Search over biaxial strain in the (100) plane for a target volume per atom of InAlSb2 (Cm)

The aim is to find the biaxial strain in the (100) plane at which InAlSb2 (Cm) has a volume per atom of 25.85 Å³ to within 0.03 Å³. Each run is a PBE calculation in Quantum ESPRESSO 7.5. The accessible settings are limited to -1, -0.5, 0, +0.5 and +1 %.

A first calculation at 0 % returns 25.98 Å³. The current value is too high. It is known that stretching a crystal usually gives it more volume. Accordingly, -1 % comes next and yields 25.72 Å³.

A straight line through the last two runs reaches the target at about -0.50 %. The nearest available setting is -0.5 %, which gives 25.84 Å³. That matches the target of 25.85 Å³ within the tolerance, and the search stops here.

Below is a list of all runs, from first to last.

```
strain (%)	volume per atom (Å³)
0	25.98
-1	25.72
-0.5	25.84
```